Using optB88-vdW in SIESTA, we calculate the effective hole mass of 8 crystals that contain tellurium one after another until one reaches 0.67 mₑ within 0.03 mₑ. The calculations start from structures relaxed with PBE+D3(BJ).

Earlier calculations report the band gap of all candidates, and the table below summarises these values.

```
candidate,structure,band gap (eV)
W3MoTe4Se4,Cm,0.61
BiSbTeSe2,R3m,0.40
Ga4TeSeS2,P3m1,0.30
BiSbTe2S,R3m,0.55
Al4TeSeS2,P3m1,0.51
WMoTe2Se2,P-6m2,0.41
W2TeSe3,P3m1,0.74
MoTeSe,P-6m2,0.48
```

We rely on earlier results for crystals that contain tellurium, in which a larger band gap mostly accompanies a larger effective hole mass, to select among the candidates.

The first candidate, Ga4TeSeS2, gives 0.26 mₑ.

Being below the target, this points to a crystal with a larger band gap, and WMoTe2Se2, at 0.41 eV, yields 0.65 mₑ.

The result identifies this crystal as the one sought.